# Search over biaxial strain in the (0001) plane for a target mean nearest-neighbour distance in GaP (wurtzite)

At which biaxial strain in the (0001) plane does the mean nearest-neighbour distance of GaP (wurtzite) come to 2.3433 Å, within 0.0010 Å? Calculations with PBE+D2 in ABINIT are used to answer this. Runs are possible at 0, +1, +2 and +3 % only, so the answer has to be one of these settings.

At +3 %, the first run yields 2.3639 Å.

With the value too high, the choice of the next setting follows from the fact that stretching a crystal usually moves its atoms apart. It is +2 %, with a result of 2.3605 Å.

Moving in the right direction but falling short, the search continues at +1 %, which gives 2.3567 Å.

The last step went the right way but not far enough, so the next run is at 0 %, further on. It gives 2.3432 Å.

Here the target of 2.3433 Å is met within the tolerance, after four runs in total.